The question is this. Which of 16 point defects in crystals that contain selenium has a change in volume per atom of -1.8 %, within 0.2 %? The change in volume per atom is calculated for one candidate at a time, with PBE in the unnamed plane-wave code. For each candidate, the distance to the site's neighbours has already been calculated. We collect these values here.

| candidate | crystal structure | defect | mean distance to neighbours (Å) |
|---|---|---|---|
| Zn4Hg4SeS7 | P3m1 | 4.76% Bi | 2.782 |
| Cd2TeSe | P-4m2 | In-doped, cell of 32 atoms | 2.846 |
| ZnCd2HgSe4 | Cm | Al-doped, cell of 32 atoms | 2.465 |
| MgZnSe2 | P3m1 | Cu-doped, cell of 36 atoms | 2.469 |
| Ag8SnSe6 | Pmn2_1 | Zn-doped, cell of 30 atoms | 2.499 |
| ZnIn2Se4 | I-4 | 25% Hf, −1% biaxial strain in the (001) plane | 2.551 |
| Zn3Hg2PbSe6 | Cm | In-doped, cell of 36 atoms | 2.692 |
| HfSeS | R3m | P-doped, cell of 24 atoms | 2.597 |
| CaHgGeSe3 | P-6 | Ga-doped, cell of 36 atoms | 2.341 |
| TeSe5 | P1 | Bi-doped, cell of 30 atoms | 2.756 |
| ScGa2InSe6 | P-3m1 | Cl-doped, cell of 30 atoms | 2.597 |
| MgCd2SeS2 | P3m1 | 6.25% P | 2.545 |
| Cu2ZnSnSe4 | I-42m | Te-doped, cell of 40 atoms | 2.646 |
| NaLaSeO | R3m | I-doped, cell of 52 atoms | 3.336 |
| Pb4TeSeS2 | R3m | Br-doped, cell of 32 atoms | 3.246 |
| GaAgSe2 | I-42d | Sb-doped, cell of 40 atoms | 2.669 |

Earlier results suggest a rule that holds for point defects in crystals that contain selenium. Where the distance to the site's neighbours is larger, the change in volume per atom is mostly larger as well. We follow this rule in choosing candidates.

The first candidate is Zn-doped Ag8SnSe6. Its change in volume per atom comes out as -0.9 %. The value is too high. A smaller distance to the site's neighbours is called for, so Ga-doped CaHgGeSe3 comes next (2.341 Å). The result is -1.8 %. The result matches the target of -1.8 %. This crystal is the one sought.